A search was made for the biaxial strain in the (11-20) plane at which the density of CdCu2Sn (P-6m2) equals 7.736 g/cm³ to within 0.004 g/cm³, using PBE as implemented in GPAW. Calculations are available only at -1.2, 0, +1.2 and +2.4 %, so the search is confined to these settings.

The value obtained at 0 %, the starting point, is 7.775 g/cm³.

Because stretching a crystal usually lowers its density, a result that is too high points to the side of the range where +2.4 % lies, and the run at that setting gave 7.734 g/cm³.

That result falls within the tolerance, which brought the search to an end.

Interpolated between the runs, the setting for exactly 7.736 g/cm³ lies at about +2.28 %.